# Biaxial strain in the (0001) plane required for a given in-plane stress of SiO2 (P3_221)

For SiO2 (P3_221), the biaxial strain in the (0001) plane is varied until the in-plane stress equals −0.7 GPa within 0.1 GPa. Each run uses non-SCC DFTB in DFTB+. For this search, runs are limited to -1.6, -0.8, +0.8 and +1.6 %.

The first run, at −1.6 %, gives −1.3 GPa. The current value is too low. Since more stretching needs more tensile stress, the next run moves to +0.8 %, which gives 0.6 GPa. A straight line through the last two runs reaches the target at about −0.84 %. The nearest available setting is −0.8 %, which gives −0.7 GPa. This is within the tolerance of the target, and the search stops after three runs.